**ZrPt3Se8 (P2/m): finding the biaxial strain in the (001) plane that gives the wanted mean nearest-neighbour distance**

The question here is which biaxial strain in the (001) plane gives ZrPt3Se8 (P2/m) a mean nearest-neighbour distance of 2.5596 Å, within 0.0006 Å. I calculated it with PBE+D3(BJ) in GPAW. I have -0.8, 0, +0.8 and +1.6 % to choose from when setting up runs, and nothing in between.

I started at 0 %, which gives 2.5515 Å. The result so far is too low. Since stretching a crystal usually moves its atoms apart, I moved to +1.6 %, which gives 2.5595 Å. This lies within the tolerance, which ends the search after two runs.